The question is at which pressure the mean nearest-neighbour distance of PbS (rock salt) reaches 2.901 Å, within 0.004 Å. We answer it with r2SCAN calculations in GPAW. The available runs are at 0, 1.5, 3 and 6 GPa only.

We start at 0 GPa and get 2.984 Å.

The value so far is too high. Since pressure usually brings the atoms closer together, the next setting to try is 3 GPa, and it gives 2.938 Å.

From the last two runs, a straight line gives about 5.4 GPa. Closest available is 6 GPa, which gives 2.899 Å.

That lands within the tolerance around the target 2.901 Å, and we stop.

Laid out in one table, in the order they were done, the runs look like this:

| pressure (GPa) | mean nearest-neighbour distance (Å) |
|---|---|
| 0 | 2.984 |
| 3 | 2.938 |
| 6 | 2.899 |